Screening of crystals of space group Cm that contain tellurium by density

This section describes a search among 9 crystals of space group Cm that contain tellurium for a density of 6.95 g/cm³, with a tolerance of 0.09 g/cm³. Calculations are performed with PBE+D3(BJ) in VASP 6.6.1, one candidate at a time.

The following table gives the known mean atomic mass of every candidate.

```
candidate     mean atomic mass (u)
BiSb3Te3Se2S                114.71
Ta2NbTe6                    135.60
Ga5InTe6                    102.42
Bi4Te3Se3                   145.56
Sb4Te3S3                     96.60
Sc4Bi2Te8Se                 113.17
Sc2Bi2Te3S3                  98.69
ScBi2SbTe6                  135.03
In2BiSbTe6                  132.60
```

For crystals of space group Cm that contain tellurium, it is known from earlier results that a higher mean atomic mass is mostly accompanied by a higher density. This trend is used to select the next candidate.

A first calculation is made for Ga5InTe6, yielding 5.54 g/cm³. The last result falls short of the target. A candidate with a higher mean atomic mass is therefore calculated: In2BiSbTe6 (132.60 u), which yields 7.00 g/cm³. With this result inside the tolerance, the crystal is identified as the one sought, after two runs.